To establish the strain along [0001] under uniaxial stress that gives AlGaIn2Sn8P4 (P-6m2) a mean nearest-neighbour distance of 2.822 Å (tolerance 0.001 Å), a series of r2SCAN calculations was performed with the unnamed plane-wave code. Runs are available at -1.5, -0.75, 0, +0.75 and +1.5 % and at no other settings.

The search started at 0 %, where the value obtained was 2.812 Å. The next setting, +1.5 %, was selected on physical grounds: the value so far was too low, and stretching a crystal usually moves its atoms apart. This run gave 2.823 Å. With this value inside the tolerance, the search was concluded. Interpolating the results, a value of exactly 2.822 Å would be expected at approximately +1.364 %.